### Selecting among crystals of space group Immm that contain sulfur by density

This memo describes a search among 12 crystals of space group Immm that contain sulfur for a crystal whose density is 4.5 g/cm³, within 0.3 g/cm³. Each candidate is calculated in turn with PBE in VASP. Below is a table of the candidates and their known mean atomic mass.

```
candidate   mean atomic mass (u)
CdS                        72.23
ZnS                        48.72
Zr2S                       71.50
BeAu2S2                    93.41
RbTlS                     107.30
Au2S2O                     94.81
Mg2S                       26.89
ScGa5S                     60.80
ScInS3                     51.19
MgCdSeS2                   55.96
Yb2Be2SiS2                 65.19
Zr3S2                      67.56
```

Among crystals of space group Immm that contain sulfur, a higher mean atomic mass has mostly gone together with a higher density in earlier results, and the search uses this to choose the next candidate.

The search begins with Au2S2O. Its density is 10.0 g/cm³. That is too high. A candidate with a lower mean atomic mass is needed, so ZnS (48.72 u) comes next and gives 4.5 g/cm³. This is the crystal the search was looking for.